Target volume per atom of VB2 (P6/mmm): search over biaxial strain in the (0001) plane

The volume per atom of VB2 (P6/mmm) is to reach 7.656 Å³, within 0.020 Å³, by choice of the biaxial strain in the (0001) plane. Runs use r2SCAN in VASP 6.6.1. The settings open to calculation are -3, -2, -1 and 0 %, and no others.

A first run at 0 % yields 7.773 Å³.

So far the result is too high, and because stretching a crystal usually gives it more volume, the search moves to -1 %: 7.655 Å³.

This is within the tolerance. The search is complete after two runs.

Interpolation between the runs puts exactly 7.656 Å³ at about -0.99 %.